Picking one of the crystals that contain palladium by its volume per atom

Among 9 crystals that contain palladium, which one reaches a volume per atom of 11.8 Å³, within 0.4 Å³? We calculate the volume per atom with PBE in VASP 6.6.1, candidate by candidate.

Each candidate's mean atomic mass is known in advance, as follows:

| candidate | structure | mean atomic mass (u) |
|---|---|---|
| Ta2AuPd | Pmmm | 166.3 |
| Co2Pd3Sb2 | Ibam | 97.2 |
| Y3Pd4 | R-3 | 98.9 |
| Ca4NiPd4As5 | Cmcm | 72.8 |
| MnNi6Pd | P4/mmm | 64.2 |
| CuPd | P-3m1 | 85.0 |
| Al2AgPdSn2 | P-6m2 | 84.3 |
| CoPdB | Fdd2 | 58.7 |
| Hf2CoPd3Si4 | C222 | 84.8 |

We know something from earlier results. In crystals that contain palladium, the volume per atom is mostly larger when the mean atomic mass is higher. The search uses this. We start with CuPd. The result is 13.8 Å³. Too high. The next choice is Ca4NiPd4As5, whose mean atomic mass is lower, at 72.8 u. Its result is 20.4 Å³. The result for Ca4NiPd4As5 moved away from the target, against the rule of thumb. So the mean atomic mass is not all that counts. The search continues. We are above the target. We pick a crystal with a lower mean atomic mass. That is CoPdB, with 58.7 u, and it gives 10.8 Å³. The linear estimate from the last two results is a mean atomic mass of about 60.2 u. Among the remaining candidates, MnNi6Pd is nearest, with 64.2 u. The result is 11.8 Å³. That crystal meets the target of 11.8 Å³. The search ends after four runs.